Fermi velocity of Fe2PdPt (P4/mmm) and the biaxial strain in the (100) plane required for a given value

At what biaxial strain in the (100) plane does the Fermi velocity of Fe2PdPt (P4/mmm) reach 4.109 ×10⁵ m/s, within 0.007 ×10⁵ m/s? Calculations with optB86b-vdW in VASP 6.6.1 are used to answer this. Runs can be performed only at -3, -2, -1 and 0 %.

A first run at -2 % gives 4.066 ×10⁵ m/s. The result lies below the target. To learn which way to go, a second calculation is made at 0 %, giving 4.134 ×10⁵ m/s. Linear estimation from the last two runs suggests -0.7 %. Taking the nearest available setting, -1 %, one obtains 4.106 ×10⁵ m/s. The result meets the target within the tolerance, and the search stops here, after three runs.